We determine at what biaxial strain in the (0001) plane the mean nearest-neighbour distance of Ti6AlSiC4 (P-6m2) comes to 2.228 Å within a tolerance of 0.001 Å. The calculations are carried out with r2SCAN in VASP. Runs are available at 0, +1, +2 and +3 % and at no other setting.

We begin at +2 %, where the calculation yields 2.237 Å. As the current result is too high and stretching a crystal usually moves its atoms apart, the search continues on the side this indicates, with 0 %. That run gives 2.219 Å.

A linear estimate based on the two latest runs puts the target near +1.0 %. Running at +1 %, the nearest available setting, we obtain 2.228 Å. This lies within the tolerance around the target of 2.228 Å, so the search ends here after three runs.

All calculations made in the course of this search appear in the table below, in the order in which they were run.

\begin{tabular}{lr}
\hline
strain (\%) & mean nearest-neighbour distance (Å) \\
\hline
2 & 2.237 \\
0 & 2.219 \\
1 & 2.228 \\
\hline
\end{tabular}